We have 9 crystals of space group Pm-3 and want the one whose net spin moment per atom is 0.476 μB, give or take 0.008 μB. Each candidate is calculated separately with PBE in VASP.

Here are the mean nearest-neighbour distances of the candidates, taken from calculations done before:

```
candidate  mean nearest-neighbour distance (Å)
CoIrMo6                                   2.52
Ti6GaPb                                   2.62
V6NiSi                                    2.41
CoIrW6                                    2.55
Mn6AlIn                                   2.26
V6AuSi                                    2.41
V6GaPb                                    2.40
V6AlIn                                    2.41
AlCoMo6                                   2.53
```

What helps in picking candidates is that, for crystals of space group Pm-3, earlier results mostly pair a larger mean nearest-neighbour distance with a smaller net spin moment per atom.

The first candidate is AlCoMo6, and its net spin moment per atom comes out at 0.077 μB. We are below the target, so I chose Mn6AlIn, which has a smaller mean nearest-neighbour distance (2.26 Å). The calculation gives 0.476 μB. So this crystal is the one, found after two runs.